Among 12 crystals of 5 elements, one with a maximum zone-centre phonon frequency without LO shift of 243 cm⁻¹, within 20 cm⁻¹, is sought. Candidates are calculated one at a time with MACE-MPA-0 in MACE. The table lists the known mean atomic mass of every candidate.

<table>
<tr><th>candidate</th><th>structure</th><th>mean atomic mass (u)</th></tr>
<tr><td>Li4Zn2SiGeO8</td><td>Pm</td><td>24</td></tr>
<tr><td>BaSrFeBiSe6</td><td>F-43m</td><td>96</td></tr>
<tr><td>Ti2Al6Co2NiCu</td><td>Pmm2</td><td>41</td></tr>
<tr><td>BaCaLuAsO6</td><td>F-43m</td><td>52</td></tr>
<tr><td>SrDyCdSbO6</td><td>F-43m</td><td>58</td></tr>
<tr><td>KLaZrRuO6</td><td>F-43m</td><td>47</td></tr>
<tr><td>NbGa4Fe2WGe4</td><td>I-42m</td><td>80</td></tr>
<tr><td>Sr3ZrHfRuO9</td><td>P3m1</td><td>52</td></tr>
<tr><td>Cd4SiGeSn2O12</td><td>R-3</td><td>49</td></tr>
<tr><td>TaNbAl2Pb4O12</td><td>I4/mmm</td><td>67</td></tr>
<tr><td>CdCu2GeSe2S2</td><td>C2</td><td>67</td></tr>
<tr><td>AlGaCu2Te2Se2</td><td>C2</td><td>80</td></tr>
</table>

The choice is guided by earlier results for crystals of 5 elements: where the mean atomic mass is higher, values of maximum zone-centre phonon frequency without LO shift are mostly lower.

1. For Cd4SiGeSn2O12, the first candidate, the maximum zone-centre phonon frequency without LO shift is 717 cm⁻¹.
2. The value is too high, so NbGa4Fe2WGe4 is tried next for its higher mean atomic mass of 80 u. It gives 245 cm⁻¹.

The search therefore ends here with the crystal sought.